Which of 11 crystals that contain tantalum has an effective hole mass of 1.310 mₑ, within 0.040 mₑ? To answer this, the effective hole mass was calculated for one candidate at a time with LDA in SIESTA. Prior to computing the properties, each structure was relaxed with PBEsol. The band gap of each candidate, known from earlier calculations, is listed in the following table.

| candidate | band gap (eV) |
|---|---|
| TaAgO3 (cubic perovskite) | 1.6 |
| YTaO4 (P2_1) | 3.0 |
| TaNbAg2O6 (R3) | 1.5 |
| MgTa2O6 (P-42_1m) | 3.0 |
| TaPb2PO6 (Amm2) | 0.5 |
| TaNbAl2O8 (Pnc2) | 2.8 |
| KLiTa2O6 (C2) | 4.1 |
| TaCu3SeS3 (R3m) | 1.8 |
| Li2TaNbO6 (R-3) | 2.7 |
| KLiTaNbSe6 (R3) | 0.4 |
| Mg4Ta2O9 (P321) | 1.1 |

The choice of candidates was guided by earlier results for crystals that contain tantalum, in which those with a larger band gap mostly show a larger effective hole mass. First in line is TaAgO3, yielding 1.587 mₑ. Too high. A crystal with a smaller band gap is chosen, TaPb2PO6 (0.5 eV), and gives 0.789 mₑ. Next, Mg4Ta2O9 is chosen, since its band gap of 1.1 eV lies nearest to 1.2 eV, where a straight line through the last two results meets the target. It gives 1.542 mₑ. Based on the results so far and the rule guiding the search, the sought crystal should have a band gap between 0.5 eV and 1.1 eV. None of the untried candidates falls in this interval, so the search ended without a match after three runs. The closest result was that of Mg4Ta2O9, at 1.542 mₑ.